At which biaxial strain in the (0001) plane does the density of states near the Fermi level of ReTeS (R3m) reach 0.874 states/eV per atom, within 0.006 states/eV per atom? We answer this with r2SCAN+rVV10 calculations in VASP. Before these calculations, all structures were relaxed with r2SCAN+D3(BJ). Keep in mind that runs exist for -1, 0, +1 and +2 % only.

The first run, at 0 %, gives 0.752 states/eV per atom. The value lies below the target, and one run alone does not show the direction. So we also calculate at -1 % and get 0.750 states/eV per atom. This step took us further from the target, so we go to the other side, to +1 %, and get 0.787 states/eV per atom. We are closer now, but still short of the target. Going further to +2 % gives 0.874 states/eV per atom. We are within the tolerance now, so the search stops here after four runs.